Which pressure brings the longitudinal speed of sound of KTaO3 (cubic perovskite) to 7.410 km/s within 0.010 km/s? Runs with PBEsol in VASP answer this. We can only run the calculations at 0, 2, 4 and 6 GPa.

The first run, at 0 GPa, gives 7.325 km/s. After a first run at the end of the range that came out too low, only one direction is left. 2 GPa gives 7.409 km/s. That matches 7.410 km/s within the tolerance, and the search is done.